This entry searches 14 crystals with the rock-salt structure for one with a shear modulus of 56 GPa, allowing 4 GPa. I calculate candidates in turn with PBE, using CP2K 2026.2.

The following table shows the mean nearest-neighbour distance of the candidates, as obtained in earlier calculations.

```
candidate,mean nearest-neighbour distance (Å)
VN,2.0627
TlI,3.5592
ZnSe,2.6917
InC,2.4247
CdS,2.7575
YSb,3.1067
PtSe,2.6530
YP,2.8366
YN,2.4566
YAs,2.9170
TiSi,2.5438
SnSb,3.1128
MnS,2.5766
LaP,3.0319
```

For crystals with the rock-salt structure, those whose mean nearest-neighbour distance is larger have mostly had a shear modulus that is lower, according to earlier results. That guides which candidate comes next.

The first candidate is TlI, and its shear modulus comes out as 6 GPa. Below target. The next choice is YSb, with a smaller mean nearest-neighbour distance of 3.1067 Å, giving 36 GPa. A straight line through the last two results puts the target at a mean nearest-neighbour distance of about 2.8050 Å. Of those left, YP comes nearest (2.8366 Å). It gives 62 GPa. The last two results, on a straight line, call for a mean nearest-neighbour distance near 2.8989 Å. YAs comes closest with 2.9170 Å and gives 52 GPa. So this is the crystal that fits the target of 56 GPa. The search ends after four runs.